# Dependence of the mean nearest-neighbour distance of GaInP2 (P-4m2) on share of P replaced by As

Calculations with PBEsol in VASP serve to find the share of P replaced by As that brings the mean nearest-neighbour distance of GaInP2 (P-4m2) to 2.4430 Å, to within 0.0050 Å. Calculations are available only at 0, 25, 50, 75 and 100 %, so the answer must be chosen from these settings.

The search begins at 100 % with a value of 2.5134 Å.

The opening run, at the outermost setting, returned a value that is too high. The remaining candidates all lie on one side of it, so 50 % follows, with a result of 2.4439 Å. With this result inside the tolerance, the search stops.